Calculations with mBJ, carried out in VASP for one candidate after another, are used to find which of 11 crystals that contain oxygen has a band gap of 2.23 eV within 0.10 eV. Relaxation of the crystal structures had been carried out with PBEsol before the present calculations.

The following table gives the mean atomic mass, known already, for all candidates.

```
candidate     structure  mean atomic mass (u)
ZnCdSi2O6            Cm                  33.0
LuScO3              R3m                  53.6
Sr2ZrTiO6          I4/m                  41.0
GePbN2O              Cm                  64.8
Sr2ZrPbO6          P4/m                  57.0
Zn4SnO5             I-4                  46.0
Mg2Zn3CdO6         Pmmm                  37.8
Ba2ScTaO6        P4/mmm                  59.7
In2Si2O7           C2/m                  36.2
MgZn2CdO4            Cm                  41.4
Sc2Zn2AlInO8         Cm                  35.0
```

Within crystals that contain oxygen, earlier results show the band gap mostly falling as the mean atomic mass rises, so that a higher mean atomic mass points to a smaller band gap. This guides the selection.

A first calculation, for Sr2ZrTiO6, yields a band gap of 3.66 eV.

This is too high, so a crystal with a higher mean atomic mass comes next: LuScO3, with 53.6 u. It gives 4.57 eV.

Contrary to the rule of thumb, LuScO3 lies further from the target than the previous candidate. The mean atomic mass alone does not decide the outcome, and the search goes on. Since the value exceeds the target, the search moves to GePbN2O, whose mean atomic mass of 64.8 u is higher. Its result is 1.68 eV.

According to a straight line through the two most recent results, the target corresponds to a mean atomic mass of about 62.7 u. Of the crystals not yet calculated, Ba2ScTaO6, with 59.7 u, lies nearest, and it gives 2.27 eV.

Here the target of 2.23 eV is met, and the crystal in question has been found after four runs.